At what biaxial strain in the (001) plane does the mean nearest-neighbour distance of AlGa7As5P3 (Cm) come to 2.376 Å, within 0.001 Å? The runs below, done with PET-OMAD-S+D3(BJ) in UPET, answer this. Keep in mind that we can run it at -1.6, -0.8, 0, +0.8 and +1.6 %, and at no other setting.

The first run, at 0 %, gave 2.368 Å. Up to now the value is too low. It is known that stretching a crystal usually moves its atoms apart. Following that, the search moves on to +1.6 %, where the result is 2.383 Å.

Drawing a straight line through the last two results puts the target at roughly +0.85 %. The closest setting I could use was +0.8 %, and it gave 2.376 Å. That meets the target within the tolerance, so there was no need to go further. In all, the search used three runs.

The runs described so far are listed below in the order they were made.

```
strain (%)	mean nearest-neighbour distance (Å)
0	2.368
1.6	2.383
0.8	2.376
```